The mean nearest-neighbour distance of Ta4Nb2N3 (Cm) and the share of N replaced by C that delivers it

The question is simple: for which share of N replaced by C does the mean nearest-neighbour distance of Ta4Nb2N3 (Cm) come to 2.163 Å, within a margin of 0.002 Å? Calculations with r2SCAN in VASP 6.6.1 supply the answer. Only certain settings are open to the calculations here, namely 0, 33.3, 66.7 and 100 %.

Starting at 100 %, we obtain 2.181 Å.

The search began at an extreme setting, and the result came out too high. That leaves settings on one side only. Trying 33.3 % next gives 2.163 Å. That lies within the tolerance, and no further runs are needed.